## Reaching a chosen reflectance at 589 nm in Sn2O3 (R-3) by adjusting the share of Sn replaced by Ge

Using VASP at the r2SCAN+rVV10 (shifted to the r2SCANh gap) level, we search for the share of Sn replaced by Ge that brings the reflectance at 589 nm of Sn2O3 (R-3) to 12.0 % within 0.1 %. Runs are available at 0, 25, 50, 75 and 100 % and at no intermediate values.

We start at 100 % and obtain 11.7 %. With the first run at an extreme setting falling short of the target, the search continues only toward the remaining side. At 50 %, the value is 12.4 %. Linear estimation from the last two points suggests about 79 %, so 75 % is run next, yielding 12.0 %. This lies within the tolerance of the target, so the search ends after three runs.